Calculations with PBEsol in VASP are used to establish the biaxial strain in the (010) plane that gives TiVSi4 (Amm2) a strain normal to the plane of 2.1 %, to within 0.2 %. Calculations are available only at the settings -2.4, -1.2, +1.2 and +2.4 %.

The first run, at +1.2 %, gives -0.9 %.
The current value being too low, the next setting is taken on the side indicated by the fact that a crystal that is stretched in a plane usually gets thinner across it. At -1.2 %, 1.0 % is found.
On a straight line through the last two results the target lies near -2.6 %. This is approximated by -2.4 %, which gives 2.1 %.
The tolerance is met, and no further runs are needed. In all, three runs were made.